### A survey of crystals of space group P-6m2 that contain cadmium in search of a wanted density of states near the Fermi level

Suppose we need a crystal with a density of states near the Fermi level of 0.351 states/eV per atom, within 0.030 states/eV per atom, from a set of 12 crystals of space group P-6m2 that contain cadmium. Calculations with PBEsol in Quantum ESPRESSO are done for one candidate after another.

Earlier calculations give the mean nearest-neighbour distance for every candidate, as listed in the following table.

```
candidate  mean nearest-neighbour distance (Å)
Ti4AlCdC2                                 2.30
Y2In3Cd3                                  2.98
CdSiN2                                    2.12
Cd2AsCl                                   2.81
In2CdSnO6                                 2.07
In2CdGeO6                                 1.99
LaGaCd                                    2.92
Cd2TeSe                                   2.90
Y2Cd3Pb3                                  3.06
Sc4CdPb                                   2.95
Cd2AsI                                    2.89
Y2Al3Cd3                                  2.86
```

For crystals of space group P-6m2 that contain cadmium, a larger mean nearest-neighbour distance mostly goes with a higher density of states near the Fermi level, as earlier results show. We use this to choose among the candidates.

The search opens with Sc4CdPb, whose density of states near the Fermi level is 1.397 states/eV per atom. Being above the target, this points to a smaller mean nearest-neighbour distance, so we try In2CdSnO6 at 2.07 Å. It yields 0.102 states/eV per atom. Following a straight line through the previous two results leads to a mean nearest-neighbour distance of about 2.24 Å, so the next candidate is Ti4AlCdC2, at 2.30 Å. It gives 0.519 states/eV per atom. A straight line through the last two results puts the target at a mean nearest-neighbour distance of about 2.21 Å. Of the remaining candidates, CdSiN2 comes nearest with 2.12 Å, and it gives 0.429 states/eV per atom. A search of this kind can end without a result, and this one did. The rule that steered the search, together with the values already obtained, places the wanted mean nearest-neighbour distance between 2.07 Å and 2.12 Å. None of the remaining candidates lies in that interval, and the closest result, 0.429 states/eV per atom, belonged to CdSiN2.